**Search over thickness of a hydrogen-capped film with (0001) faces for the band gap of Si (P6_3/mmc)**

Goal: find the thickness of a hydrogen-capped film with (0001) faces at which the band gap of Si (P6_3/mmc) reaches 1.214 eV, within 0.020 eV. Calculations with HSE06 in Quantum ESPRESSO. All structures were relaxed with PBE before these calculations. We can compute at 9.5, 12.7, 15.9 and 19.1 Å, and at no setting in between.

Starting at 12.7 Å: 1.375 eV. The value is above target. To find the direction, a second run at 19.1 Å gives 1.227 eV. This result is close enough to 1.214 eV, and the search ends.